The aim here is to find the biaxial strain in the (001) plane at which the mean nearest-neighbour distance of CoNi2AuSi4 (Pm) reaches 2.290 Å, within 0.001 Å. This is done with calculations using PET-OMAD-S in UPET 0.3.1. It should be kept in mind that runs are possible only at -3, -2, -1 and 0 %.

The value at -2 %, the first setting tried, is 2.286 Å.
Because stretching a crystal usually moves its atoms apart, and the value at this point is too low, it makes sense to move to 0 %. This run gave 2.294 Å.
The last two results suggest, using a straight line, that the target lies at about -1.0 %. The run at -1 %, the nearest available setting, gives 2.290 Å.
With this value inside the tolerance, the search is finished.

The following table gathers every run from this section, listed in the order they were made.

\begin{tabular}{lr}
\hline
strain (\%) & mean nearest-neighbour distance (Å) \\
\hline
-2 & 2.286 \\
0 & 2.294 \\
-1 & 2.290 \\
\hline
\end{tabular}